Using UPET with PET-MAD-S 1.6+D3(BJ), runs at several values of the biaxial strain in the (001) plane are made until the density of Ga3Fe (P4_2/mnm) is within 0.010 g/cm³ of 7.089 g/cm³. Runs are available only at the following settings: -1.5, 0, +1.5 and +3 %.

The search starts at +3 %, which gives 6.991 g/cm³. At this point the value is too low. We know that stretching a crystal usually lowers its density. Following that, the next choice is 0 %, and the result is 7.186 g/cm³.

Drawing a straight line through the last two results puts the target near +1.5 %. The closest setting on offer is +1.5 %, and it gives 7.088 g/cm³. That is within the tolerance of the target, so the search ends after three runs in total.